# Finding a crystal with a set mean nearest-neighbour distance among crystals that contain selenium

Among 12 crystals that contain selenium, we looked for a mean nearest-neighbour distance of 3.004 Å to within 0.009 Å, calculating one candidate at a time with MACE-MPA-0+D3(BJ) in MACE. Each candidate's mean atomic mass was available before the search:

```
candidate             mean atomic mass (u)
CsBSe3 (P2_1/c)                      76.13
Ga9In3TeSe2S9 (P31m)                 64.42
WMoSe4 (C2/m)                        99.28
MgZnSe2 (R3m)                        61.91
WMoSe3S (Pm)                         91.46
W3MoTeSe7 (Pm)                      110.66
KNaSeO4 (P-3m1)                      29.29
Cu2Bi2SeSO2 (P4mm)                   86.01
Zn4SeS3 (Cm)                         54.58
LiIn2AgSe4 (I-4)                     82.54
BiSbTe2Se (C2/m)                    132.98
Zn2Cd2TeSe2S (P3m1)                  84.15
```

Among crystals that contain selenium, a higher mean atomic mass had mostly gone with a larger mean nearest-neighbour distance in earlier results, and we chose candidates accordingly. A first calculation for Zn4SeS3 gave 2.343 Å. Since the result was too low, we chose BiSbTe2Se, with a higher mean atomic mass (132.98 u). Its result was 3.002 Å. This was the crystal we were looking for, so the search ended after two runs.